Search over biaxial strain in the (0001) plane for the wanted minimum direct gap of Mg2PBr (P3m1)

For Mg2PBr (P3m1), we are looking for the biaxial strain in the (0001) plane that gives a minimum direct gap of 1.66 eV within 0.02 eV. Each run is a PBE calculation in VASP. For now, the set of settings we can run is limited to -3.6, -2.4, -1.2 and 0 %.

First up is the run at 0 %, which gives 1.83 eV. A value that is too high from the very end of the range narrows things down to one side. Our next run therefore used −1.2 %, and it returned 1.75 eV. Drawing a straight line through the last two results puts the target near −2.5 %. We ran the closest available setting, −2.4 %, and got 1.65 eV. This is close enough to the target of 1.66 eV, and we stop after three runs.

For reference, the full set of runs follows in the order they were carried out.

```
strain (%)  minimum direct gap (eV)
0                              1.83
−1.2                           1.75
−2.4                           1.65
```